## Pressure as a control on the maximum zone-centre phonon frequency without LO shift of TiCoSb (half-Heusler)

We ask at which pressure the maximum zone-centre phonon frequency without LO shift of TiCoSb (half-Heusler) reaches 283.3 cm⁻¹, within 0.9 cm⁻¹, and answer this with PBEsol calculations in the unnamed code. It should be kept in mind that the calculations were restricted to 0, 2, 4 and 6 GPa.

The first run, at 0 GPa, gives 264.5 cm⁻¹.

With the extreme setting already giving too low a value, the search can only proceed in one direction. The next run therefore uses 4 GPa, and the value it gives is 277.1 cm⁻¹.

The last two runs, joined by a straight line, point to roughly 6.0 GPa. At 6 GPa, the closest setting available, the value is 282.9 cm⁻¹.

With the result now inside the tolerance, the search ends. It required three runs in all.